Sought here is the strain along [010] under uniaxial stress at which La2Al6AgAu (P4mm) attains a volume per atom of 20.694 Å³, within 0.020 Å³, as calculated with PBEsol in GPAW. At present, runs can be set up at -2, -1, 0, +1 and +2 % only.

The search begins at 0 %, which gives 20.596 Å³. So far the value is too low. Since stretching a crystal usually gives it more volume, the next setting lies on the side that corrects this, and +2 % gives 20.796 Å³.

From a linear estimate through the last two runs, the target lies at about +1.0 %. The closest setting, +1 %, gives 20.695 Å³. With this, the search is complete after three runs.